Which of 12 crystals of three elements comes to a longitudinal speed of sound of 5.488 km/s, within 0.100 km/s, is found by calculating the candidates one after another with MACE-MPA-0 in MACE.

Here is the volume per atom for each candidate, as found in earlier calculations.

```
candidate                  volume per atom (Å³)
Li6NCl3 (P-3m1)                            14.3
Pb2SeS (Pmmn)                              28.8
Sc6In2O (Fm-3m)                            20.4
Zr5CN4 (C2/m)                              12.4
NbPbO3 (cubic perovskite)                  14.0
LaCd2Ge2 (P-3m1)                           25.6
TiRuTe (half-Heusler)                      19.5
NiCu3Ir4 (P2)                              13.2
Zr2N2O (I4/mmm)                            18.3
ScIn3O6 (Cm)                               13.4
Nb2Cd3P4 (P-43m)                           22.7
Co2NiCu (Cm)                               11.2
```

For crystals of three elements, earlier results suggest a useful rule: where the volume per atom is larger, the longitudinal speed of sound is mostly lower. This helps decide which candidate to try.

The calculation for Zr5CN4, the first candidate, gives 7.990 km/s. The last result lies above the target, which calls for a larger volume per atom. The candidate Nb2Cd3P4, at 22.7 Å³, yields 4.651 km/s. Joining the last two results with a straight line points to a volume per atom near 20.1 Å³. The closest remaining candidate is Sc6In2O, at 20.4 Å³, which yields 5.385 km/s. A linear estimate from the two latest results suggests a volume per atom of roughly 20.1 Å³. Among those not yet tried, TiRuTe is nearest, with 19.5 Å³. Its result is 5.537 km/s. The value now falls within the accepted range around the target, so this is the crystal the search was after.